For Ba2TiSnO6 (P4/mmm), the question is which biaxial strain in the (100) plane gives a band gap of 2.33 eV within 0.02 eV. Each run is a PBEsol calculation in Quantum ESPRESSO 7.5. Calculations are available only at -1, 0, +1 and +2 %.

The search begins at 0 % with a result of 2.47 eV.

The value lies above the target, and a probe at +1 % follows to find the direction. It returns 2.33 eV.

This value is close enough to 2.33 eV, so no further runs are needed. Total: two runs.